The aim here is to find the share of N replaced by C that gives Ta2N (P-31m) a volume per atom of 13.878 Å³, within 0.020 Å³. I ran the calculations with MACE-MPA-0 in MACE. The settings are limited to 0, 33.3, 66.7 and 100 %, so any run has to use one of them.

I began with a run at 33.3 % and got 13.727 Å³. The value is too low, and one run alone does not show the direction. A second run at 0 % gave 13.563 Å³. The last two runs put the target at about 64 % on a straight line. At 66.7 %, the nearest available setting, I got 13.819 Å³. That moved toward the target without reaching it. I continued to 100 % and got 13.879 Å³. Since this lies within the tolerance, no further runs were needed. The search took four runs in total. Exactly 13.878 Å³ would be reached at about 99.4 %, by interpolation between the runs.

The runs described above appear in the table below, earliest first.

| share replaced (%) | volume per atom (Å³) |
|---|---|
| 33.3 | 13.727 |
| 0 | 13.563 |
| 66.7 | 13.819 |
| 100 | 13.879 |